**Finding the pressure that gives Li2SiPb (P6_3/mmc) a target density**

The aim of this search is to find the pressure at which the density of Li2SiPb (P6_3/mmc) reaches 4.84 g/cm³, within 0.01 g/cm³. The question is answered with PBEsol calculations in the unnamed plane-wave code. Runs can be carried out only at 0, 0.5, 1 and 2 GPa, so the answer has to be found among these settings.

Starting at 1 GPa, the calculation returns 4.91 g/cm³.

Pressure raises the density, as is known from physics. With the current value too high, this fixes the side on which the next setting lies, and 0.5 GPa was therefore run. Its result was 4.84 g/cm³.

This is close enough to the target to end the search, which took two runs in total.